The aim is to find the biaxial strain in the (111) plane that brings the volume per atom of Li2S (antifluorite) to 14.75 Å³, within a tolerance of 0.06 Å³. The calculations are carried out with AM05 in ABINIT 10.8.3. Only the settings -2.4, -1.2, 0, +1.2 and +2.4 % were available for the calculations.

The first run, at 0 %, gave 15.36 Å³.

The present result is too high, and because stretching a crystal usually gives it more volume, the appropriate side of the range is clear. The next run, at -2.4 %, returned 14.79 Å³.

The target is thus met within the tolerance, and the search concludes.